Our task is to find, among 15 crystals that contain vanadium, a crystal with a density of 9.9 g/cm³, within 0.3 g/cm³. Each candidate is calculated in turn with PET-OMat-S, using UPET. For each candidate the mean atomic mass is already known, as the following table shows.

\begin{tabular}{lrr}
\hline
candidate & structure & mean atomic mass (u) \\
\hline
Ti2VCr2N5 & Cm & 32.07 \\
VCr2N3 & P-3m1 & 32.83 \\
VSi3 & I4/mmm & 33.80 \\
V2O5 & R-3m & 25.98 \\
Hf3VN4 & Imm2 & 80.31 \\
VCrO3 & R32 & 30.19 \\
Nb3V2N5 & R-3m & 45.06 \\
TaNbV2O8 & Immm & 41.98 \\
Zr3VB4 & Pm & 45.98 \\
HfVAsP & Imm2 & 83.83 \\
Rb2VCS & P-6m2 & 53.19 \\
HfVO4 & Cm & 48.90 \\
HfVCN & P4/mmm & 63.86 \\
Ca3NbVO8 & Cm & 30.16 \\
VIr6Re & P-6m2 & 173.81 \\
\hline
\end{tabular}

Among crystals that contain vanadium, a higher mean atomic mass has mostly gone together with a higher density in earlier results. We use this trend to decide which candidate to try next. The search opens with Nb3V2N5, whose calculated density is 7.4 g/cm³. To raise the result, a candidate with a higher mean atomic mass is selected: Rb2VCS (53.19 u), giving 3.6 g/cm³. Contrary to the rule of thumb, Rb2VCS took us further from the target, which shows that the mean atomic mass does not decide everything. The search goes on. Since the value is too low, the search turns to a higher mean atomic mass, choosing Hf3VN4 (80.31 u). It gives 12.1 g/cm³. A linear estimate from the last two results places the target near a mean atomic mass of 73.29 u. Among those left, HfVCN comes closest with 63.86 u, and the calculation gives 9.8 g/cm³. Since this is within the tolerance of the target, this crystal is the one we were looking for.